For TiSe2 (CdI2 type), the biaxial strain in the (0001) plane giving a Fermi velocity of 3.8 ×10⁵ m/s within 0.1 ×10⁵ m/s is searched for, using PBE+D3(BJ) as implemented in VASP 6.6.1. The settings considered here are restricted to -1.5, -0.75, 0, +0.75 and +1.5 %.

An initial run is made at -1.5 % and results in 4.5 ×10⁵ m/s. The first calculation used the setting at one end of the range and gave a value above the target. The search was accordingly restricted to the remaining side, where -0.75 % yielded 4.4 ×10⁵ m/s. The last step went in the right direction but not far enough, so +0.75 % is tried next. It gives 4.0 ×10⁵ m/s. From a straight line through the two most recent results, the target is expected at about +1.50 %. The run is made at +1.5 %, the nearest available setting, and gives 3.8 ×10⁵ m/s. With this value, the target of 3.8 ×10⁵ m/s is met within the tolerance, so the search was ended after four runs.